Which of 12 films with (11-20) faces has a surface energy of 0.242 J/m², within 0.050 J/m²? We calculate the surface energy for one candidate at a time, with r2SCAN in the unnamed plane-wave code.

We start from the mean nearest-neighbour distance values of the candidates, which come from earlier calculations:

```
candidate         crystal structure    film  mean nearest-neighbour distance (Å)
GeSnSeS(11-20)                  R3m   4.0 Å                               2.5438
Al2In3As5(11-20)                R3m   8.4 Å                               2.5265
MgZnHgTe3(11-20)               P3m1   9.0 Å                               2.6852
CoAs2O6(11-20)                P-31m   9.6 Å                               1.8090
Sc2SeC(11-20)                   R3m  11.4 Å                               2.2441
MgO(11-20)                 wurtzite  16.5 Å                               1.9488
Cd4TeS3(11-20)                 R-3m   9.7 Å                               2.6657
TaNb2P3(11-20)                P-6m2  10.0 Å                               2.4937
Mg2ZnCdO4(11-20)               P3m1   8.3 Å                               1.9545
ZnInAsSe(11-20)                 R3m  12.5 Å                               2.4795
GaInP2(11-20)                  P3m1   8.0 Å                               2.3802
ZnInAsTe(11-20)                 R3m   8.6 Å                               2.5226
```

For films with (11-20) faces, earlier results suggest that the surface energy is mostly lower when the mean nearest-neighbour distance is larger. We let this guide the search. The first candidate is TaNb2P3(11-20), with a surface energy of 2.555 J/m². This lies above the target. A crystal with a larger mean nearest-neighbour distance comes next, namely MgZnHgTe3(11-20) (2.6852 Å), and the result is 0.246 J/m². So this is the crystal we wanted, found after two runs.